Screening films that contain scandium by ionisation energy

Using VASP 6.6.1 at the HSE06 level, we looked for a crystal among 10 films that contain scandium whose ionisation energy is 3.344 eV, within 0.200 eV, one calculation at a time.

The band gap of each candidate is already known from earlier calculations:

```
candidate         crystal structure    film  band gap (eV)
Sr2ScBiO6(11-20)                R-3  11.6 Å            2.9
ScTaO4(110)                    P2/c  11.0 Å            4.9
ScHfTaO6(100)                P4_2nm   9.6 Å            5.3
ScBN2(11-20)                   P3m1   6.1 Å            1.9
Sc2SeC(11-20)                   R3m   5.6 Å            1.6
ScInS2(11-20)              P6_3/mmc   9.2 Å            1.8
ScZrTaO6(100)                P4_2nm   9.6 Å            5.2
CuScO2(11-20)                  R-3m   9.6 Å            3.6
Sc2TeS2(010)                   Immm  12.6 Å            1.9
ScGaN2(10-10)                  R-3m   3.6 Å            1.7
```

Going by earlier results for films that contain scandium, candidates with a larger band gap should mostly have a higher ionisation energy, so the choice is made on that basis.

We began with CuScO2(11-20), which gives 5.061 eV. Above the target, hence a smaller band gap: ScBN2(11-20), with 1.9 eV, gives 3.205 eV. This is the crystal sought, so the search ends here.